Starting from 8 crystals that contain niobium, candidates were calculated one by one with SCAN in VASP 6.6.1 to find one with a volume per atom of 29.6 Å³, within 0.3 Å³.

The following table lists the mean atomic mass of each candidate, which was known before any calculation.

```
candidate   structure  mean atomic mass (u)
TaNbTe8          P422                129.47
NbO             Pm-3m                 54.45
Ba2ZrNbO6       Fm-3m                 55.48
NbSiC2         P6_3mc                 36.25
ScNbO4          P-4m2                 33.64
NbMoCN           Pmm2                 53.72
Nb3Ir           Pm-3n                117.73
Ti3Nb2C2N3        R3m                 39.55
```

The choice of the next candidate was guided by earlier results for crystals that contain niobium: in these, a higher mean atomic mass was mostly found together with a larger volume per atom.

First, Ti3Nb2C2N3 was calculated, giving 10.3 Å³.

This was too low, so a crystal with a higher mean atomic mass came next: TaNbTe8, with a mean atomic mass of 129.47 u. It gave 29.7 Å³.

The search ended here, since this crystal was the one being looked for.